Among 13 crystals that contain lead, we look for a band gap of 1.81 eV, to within 0.10 eV, running PBE in FLEUR for one candidate after another. Relaxation of the structures had been done with LDA ahead of these runs.

Already known for every candidate is its mean atomic mass, given here.

\begin{tabular}{lrr}
\hline
candidate & structure & mean atomic mass (u) \\
\hline
ZrHfPb2O6 & P4/mmm & 78 \\
FePb2I6 & Fm-3m & 137 \\
CsPbBr3 & cubic perovskite & 116 \\
Mg2PbAsBr3 & P4/mmm & 81 \\
Y6GaPbC2 & P4/mmm & 83 \\
Y6InPbC2 & P4/mmm & 88 \\
CaZr2PbO6 & Pmm2 & 53 \\
SnPbO3 & cubic perovskite & 75 \\
Y6AlPbC2 & P4/mmm & 79 \\
Ba2ZrPbO6 & P4/mmm & 67 \\
PbTe & P6\_3/mmc & 167 \\
Pt3PbS4 & Pmmm & 115 \\
Ca2ZrPbO6 & P4/mmm & 47 \\
\hline
\end{tabular}

For crystals that contain lead, a higher mean atomic mass has mostly gone with a smaller band gap in earlier results. The choice is guided by that.

First up: Ca2ZrPbO6, with a band gap of 2.33 eV. That is too high, so a crystal with a higher mean atomic mass is next: Ba2ZrPbO6, whose mean atomic mass is 67 u. It gives 1.76 eV. With a result matching 1.81 eV, this crystal is the one looked for. It took two runs.